The task is to find, among 10 crystals of space group Pm, a crystal with a band gap of 3.28 eV, within 0.04 eV. Candidates are calculated one at a time with MS2 in GPAW. The calculations used structures previously relaxed with PBE. For every candidate, the mean atomic mass is known in advance, as listed here.

```
candidate	mean atomic mass (u)
ZrTi3O8	30.23
Al4Sb2AsP	57.17
Ga4Sb2AsP	78.54
In4Sb2AsP	101.09
MgZn2CdO4	41.43
Cd8Te3Se3S2	98.94
Na2SbH2I	49.44
ZrMoS5	49.64
B4Sb2AsP	49.08
Pb8Te3Se3S2	146.34
```

Among crystals of space group Pm, those with a higher mean atomic mass have mostly had a smaller band gap in earlier results, and the search uses this as a guide.

1. The search starts with In4Sb2AsP, which gives 0.00 eV.
2. The result is too low. The next candidate, ZrTi3O8, has a lower mean atomic mass (30.23 u) and gives 3.26 eV.

This matches the target within the tolerance, so this crystal is the one sought.